Finding a crystal of the required density among crystals with the antifluorite structure

Aim: find among 14 crystals with the antifluorite structure one whose density is 5.161 g/cm³, within 0.300 g/cm³. Candidates are run one by one with PET-MAD-S 1.6 in UPET.

The mean atomic mass of every candidate is already known and is listed below.

```
candidate  mean atomic mass (u)
Al2Ru                        52
In2Pb                       146
Ti2Ni                        51
Sr2Si                        68
Cd2C                         79
Ga2Au                       112
In2Pt                       142
Li2Te                        47
Al2Au                        84
Mg2Sn                        56
Ca2Si                        36
Mg2Si                        26
Mg2Cd                        54
Ag2Te                       114
```

The choice is steered by earlier results for crystals with the antifluorite structure, in which mean atomic mass and density mostly rise together, a higher mean atomic mass going with a higher density.

A first run on Al2Au returns a density of 7.609 g/cm³.

Too high. Moving to a lower mean atomic mass, we try Al2Ru (52 u), which gives 5.144 g/cm³.

That is the one. Two runs in all.